## Tuning the density of GaInCu2O4 (P-3m1): a search over pressure

The aim is to find the pressure at which the density of GaInCu2O4 (P-3m1) reaches 6.18 g/cm³, to within 0.03 g/cm³. This is determined from calculations with MACE-MPA-0 in MACE. Runs can be carried out at 0, 3, 6, 9 and 12 GPa, and nowhere in between.

The search begins at 0 GPa, which gives 6.02 g/cm³. At this stage the result is too low. It is known that pressure raises the density, so the search moved to 6 GPa, which gave 6.30 g/cm³. On a linear estimate from the two latest runs, the target lies near 3.4 GPa. The nearest setting is 3 GPa, giving 6.17 g/cm³. This meets the target within the tolerance, so the search is complete after three runs.